Band gap of Cd2PbTe2Se (Cm) as a function of share of Cd replaced by Hg

At which share of Cd replaced by Hg does the band gap of Cd2PbTe2Se (Cm) reach 2.13 eV, within 0.03 eV? Calculations with PBE0 in VASP answer this. The structures used here come from an earlier relaxation with r2SCAN. The data set covers 0, 25, 50, 75 and 100 % and no other settings.

Run 1 is at 100 %. The result is 1.74 eV. At the end setting of the first run, the value was too low. So the search can only move one way. 50 % comes next, with a result of 1.96 eV. Drawing a straight line through the last two results puts the target near 11 %. The closest setting we can use is 0 %. The result is 2.40 eV. The last two runs give a linear estimate of about 31 %. The next run is at 25 %, the nearest available setting. It gives 2.15 eV. This is within the tolerance. The search ends here.